Out of 10 crystals of three elements, one is sought whose band gap equals 0.8 eV within 0.2 eV. The band gap is computed candidate by candidate with r2SCAN0 in VASP 6.6.1. The geometries used here come from an earlier relaxation with PBE. The table below lists the candidates together with their mean atomic mass, which is already known.

```
candidate         mean atomic mass (u)
TiNiO3 (R-3)                     30.91
TiSnO4 (Pnc2)                    38.43
La2TiO5 (Pnma)                   50.71
Sc2GeSe4 (I-4m2)                 68.35
HfSiO4 (F-43m)                   45.10
SiSnC2 (P-4m2)                   42.70
GaInP2 (P3m1)                    61.62
Hg6SeS5 (P3m1)                  120.23
Tl2SnCl6 (Fm-3m)                 82.24
GeSnO4 (Cmmm)                    42.56
```

Earlier results for crystals of three elements show that the mean atomic mass and the band gap mostly move in opposite directions. This trend guides the choice of candidates. The search starts with Sc2GeSe4, which gives 2.2 eV. The value exceeds the target, so the search moves to a higher mean atomic mass. The next candidate, Tl2SnCl6, has 82.24 u. It yields 4.7 eV. With Tl2SnCl6, the value moved away from the target instead of toward it. The mean atomic mass does not account for everything. The search is continued. Since the result is too high, a candidate with a higher mean atomic mass is chosen. Hg6SeS5 has a mean atomic mass of 120.23 u and gives 0.8 eV. With this result the sought crystal is found. The search is complete.